Finding the strain along [001] under uniaxial stress for a target isotopically pure lattice thermal conductivity at 300 K in C (diamond)

Calculations with PBEsol in VASP are used to find a suitable strain along [001] under uniaxial stress for C (diamond). The target is an isotopically pure lattice thermal conductivity at 300 K of 3321.79 W/(m K). The tolerance is 10.00 W/(m K). Runs are possible only at the following settings: -0.8, 0, +0.8 and +1.6 %.

The first run is at +1.6 %. It gives 3057.99 W/(m K). With +0.8 %, the second run gives 3159.71 W/(m K). It is chosen because the first run, made at the end of the range, gave a value that is too low. Only one side of the range was left to search. A linear estimate from the last two runs puts the target near -0.47 %. The closest setting that can be used is -0.8 %. It gives 3328.18 W/(m K). This value lies within the tolerance. The search is complete after three runs.